The target was a minimum direct gap of 0.50 eV, within 0.09 eV, among 10 crystals of space group C2/m. Calculations used r2SCAN in the unnamed plane-wave code, one candidate at a time. The crystal structures had been relaxed with PBE+D3(BJ) before these calculations. For all candidates, the mean atomic mass was known beforehand:

```
candidate    mean atomic mass (u)
SnSeS                          77
Zr2Cd2P3Cl3                    61
Ga4GeO8                        37
WMoS4                          68
ZrHfSi2O8                      38
Ga4GeSe8                       76
ZrSeS                          67
Ga4GeS8                        47
Hf2Se3S                       104
HfSeS                          97
```

For crystals of space group C2/m, earlier results indicated that the minimum direct gap was mostly smaller when the mean atomic mass was higher. Candidates were picked on that basis. The first calculation, for Zr2Cd2P3Cl3, returned 1.05 eV. The result lay above the target. The next candidate, Ga4GeSe8, had a higher mean atomic mass (76 u) and gave 0.50 eV. This was the crystal sought, and the search for 0.50 eV ended after two runs.